**Matching a wanted effective electron mass within crystals that contain aluminium**

This section looks for an effective electron mass of 0.23 mₑ, within 0.01 mₑ, among 10 crystals that contain aluminium. We compute the effective electron mass of each candidate separately, with LDA in VASP.

Earlier calculations provide the minimum direct gap for each candidate, as listed in the table.

```
candidate                  minimum direct gap (eV)
ZnAl2Se2S2 (Cmm2)                            2.162
AlBiO3 (cubic perovskite)                    1.917
AlGa4As5 (I-4)                               0.806
AlGa2In3P6 (Cm)                              1.042
AlGa6InAs6P2 (Cm)                            0.588
AlGaIn6N8 (P3m1)                             0.451
Al2GaN3 (I4/mmm)                             3.585
LaAl2BiO6 (R32)                              2.877
AlGeTe3 (P-31m)                              0.896
Al3Ga3As2P4 (Pmm2)                           1.365
```

Earlier results for crystals that contain aluminium show that those with a larger minimum direct gap mostly have a larger effective electron mass. This guides the choice of candidate.

We start with Al2GaN3. The calculated effective electron mass is 0.47 mₑ. This lies above the target. We therefore try AlBiO3, whose minimum direct gap is smaller, at 1.917 eV. Its result is 0.19 mₑ. The last two results suggest, on a straight line, a minimum direct gap of about 2.155 eV. So ZnAl2Se2S2 comes next, with 2.162 eV. It gives 0.33 mₑ. The target was 0.23 mₑ. By the data and the search rule, the wanted minimum direct gap lies between 1.917 eV and 2.162 eV. None of the remaining candidates lies in this range. The closest was AlBiO3, at 0.19 mₑ. So the search found no crystal.